Target: a density of 5.765 g/cm³ for Cu2IBr (P3m1), within 0.010 g/cm³. Variable: share of Br replaced by F. Method: PBEsol in Quantum ESPRESSO 7.5. The calculations can be done at 0, 33.3, 66.7 and 100 % and at no other setting.

At 66.7 %, the first run gives 5.835 g/cm³. The result exceeds the target. To find the direction, a second run is made at 33.3 %. Result: 5.803 g/cm³. Right direction, too short a step. So 0 % is next. Result: 5.772 g/cm³. The target was 5.765 g/cm³. This result is within the tolerance, so the search ends.